Finding the pressure that gives ReMoS4 (P-6m2) a chosen mean nearest-neighbour distance

The target is a mean nearest-neighbour distance of 2.388 Å for ReMoS4 (P-6m2), with a tolerance of 0.001 Å. Runs with PBE+D3(BJ) in VASP are made at different values of the pressure until it is met. The accessible settings are limited to 0, 1, 2 and 4 GPa.

At 0 GPa, the first calculation gives 2.398 Å.

The value so far is too high. It is known that pressure usually brings the atoms closer together. The next run therefore uses 1 GPa, which gives 2.396 Å.

A linear estimate based on the two most recent runs gives about 5.0 GPa. The nearest setting available is 4 GPa, and the result there is 2.388 Å.

This result is within the tolerance. No further run is needed.